### Share of Te replaced by Se required for a given lattice parameter c of TaVTe8 (P422)

This search looks for the share of Te replaced by Se that gives TaVTe8 (P422) a lattice parameter c of 6.38 Å, allowing 0.03 Å. All runs are done in UPET 0.3.1 with PET-OMat-S. Runs are possible only at the following settings: 0, 37.5, 50, 87.5 and 100 %.

The search starts at 50 %, which gives 6.46 Å. Above target. To find the direction, the next run is made at 0 %, which gives 6.62 Å. A straight line through the two latest results gives about 75 %. The nearest setting that can be used is 87.5 %. It gives 6.32 Å. No available setting meets the target. The neighbouring settings 50 % and 87.5 % give results on either side of 6.38 Å, both outside the tolerance. Closest is 87.5 %, with 6.32 Å. Linear interpolation between the two places the target at about 71 %.